It was to be determined at which biaxial strain in the (10-10) plane the density of GaIn3N4 (P3m1) comes to 6.225 g/cm³ within 0.010 g/cm³. Calculations were performed with Quantum ESPRESSO 7.5 at the PBE level. No runs can be carried out except at 0, +1.2, +2.4 and +3.6 %.

At 0 %, a value of 6.492 g/cm³ was obtained in the first run. A value that is too high has been obtained up to this point. Since stretching a crystal usually lowers its density, the setting +1.2 % is selected next, and the result is 6.401 g/cm³. Drawing a straight line through the last two points yields about +3.5 % for the target. The next run was therefore performed at +3.6 %, giving 6.218 g/cm³. The target of 6.225 g/cm³ is thus met within the tolerance, and the search is ended after three runs.

The following table lists every run in the sequence in which it was carried out.

```json
[
  {"strain (%)": 0, "density (g/cm³)": 6.492},
  {"strain (%)": 1.2, "density (g/cm³)": 6.401},
  {"strain (%)": 3.6, "density (g/cm³)": 6.218}
]
```